### In-plane stress of SnS2 (CdI2 type) as a function of biaxial strain in the (0001) plane

We look for the biaxial strain in the (0001) plane at which SnS2 (CdI2 type) has an in-plane stress of 2.599 GPa. A deviation of up to 0.300 GPa is accepted. Each run is a SevenNet-l3i5+D3(BJ) calculation with SevenNet 0.13.0. Runs can be done at -2, -1, +1 and +2 % and nowhere else. Any answer has to come from one of these settings.

We start at -1 %. The result is -1.541 GPa.

The search stands at a value that is too low. It is known that more stretching needs more tensile stress. Following that, the next setting is +2 %. It gives 2.575 GPa.

That is close enough to 2.599 GPa. We stop after two runs.